## Crystals that contain zinc: locating a crystal by its Grüneisen parameter

Calculations with PET-OMAD-S in UPET 0.3.1, done one candidate at a time, were used to find which of 11 crystals that contain zinc has a Grüneisen parameter of 0.47, within 0.07. For reference, here is the Debye temperature of every candidate, taken from earlier calculations:

```
candidate,structure,elastic Debye temperature (K)
ZnSnAs2,I-42d,260.1
ZnBe3Se4,P-43m,384.7
ZnNiCu2,P4/mmm,395.2
ZnAlInSe4,I-4,234.1
ZnAlGaSe4,I-4,267.5
ZnGa2S4,I-4,339.6
ZnHgS2,P-4m2,231.6
ZnHgSe2,R3m,191.6
MgZnSe2,P3m1,236.3
ZnRh,CsCl type,390.4
ZnO,rock salt,500.2
```

Among crystals that contain zinc, a higher Debye temperature has mostly gone with a larger Grüneisen parameter in earlier results, so the search uses that.

Starting with ZnRh, the Grüneisen parameter comes out as 2.17.

Too high, so next a crystal with a lower Debye temperature: ZnHgSe2 (191.6 K), which gives 0.45.

This crystal meets the target within the tolerance. Total: two runs.